At which pressure does the change in volume per atom of NiCu4Ag2 (I4mm) come to -7.03 %, within 0.30 %? Calculations with PBEsol in VASP answer this. Runs are possible at 4, 8, 12 and 16 GPa only.

The search begins at 16 GPa, which yields -8.08 %. The opening run takes the outermost setting and falls short of the target. No setting lies further out, so the next candidate is 8 GPa. It gives -4.55 %. A straight line through the two latest results meets the target near 13.6 GPa. The closest available setting is 12 GPa, which gives -6.41 %. Between the neighbouring settings 12 GPa and 16 GPa the result passes -7.03 %, yet neither setting reaches the tolerance. The search reports 12 GPa as the closest, with -6.41 %, and estimates from a straight line that the target lies at about 13.5 GPa.